### Biaxial strain in the (001) plane required for a target volume per atom of TiSiO4 (C2)

Target: a volume per atom of 21.26 Å³ for TiSiO4 (C2), within 0.01 Å³, set by biaxial strain in the (001) plane. Runs use PBE in GPAW. The accessible settings are limited to 0, +0.5, +1 and +1.5 %.

Starting at +0.5 % gives 21.16 Å³. The current value is too low. It is known that stretching a crystal usually gives it more volume, so the search moves to +1.5 % and obtains 21.36 Å³. By a straight line through the last two results, the target lies at about +1.00 %. Run at the nearest setting, +1 %: 21.26 Å³. The result is within the tolerance, so the search stops here, after three runs.